**Finding the biaxial strain in the (10-10) plane that gives MgZn5O6 (P31m) a chosen density**

We seek the biaxial strain in the (10-10) plane at which MgZn5O6 (P31m) has a density of 5.264 g/cm³, to within 0.007 g/cm³, and determine it with PBEsol calculations in VASP. Calculations are available only at the following settings: -1, 0, +1 and +2 %.

At 0 %, the starting point, the result is 5.219 g/cm³. It helps here to recall that stretching a crystal usually lowers its density. The value obtained so far is too low, so the next run uses −1 %, on the side this indicates, and yields 5.264 g/cm³. The target of 5.264 g/cm³ is thus met within the tolerance, and the search ends.